### CaSe (rock salt): share of Ca replaced by Pb required for a target band gap

Calculations with PBEsol in VASP determine at which share of Ca replaced by Pb the band gap of CaSe (rock salt) reaches 0.20 eV within 0.01 eV. Calculations are available only at 0, 25, 50, 75 and 100 %.

At 25 %, the first run yields 1.00 eV. The result is above the target. To find the direction, a second run is made at 75 %, which gives 0.20 eV. The target of 0.20 eV is thus met within tolerance, after two runs.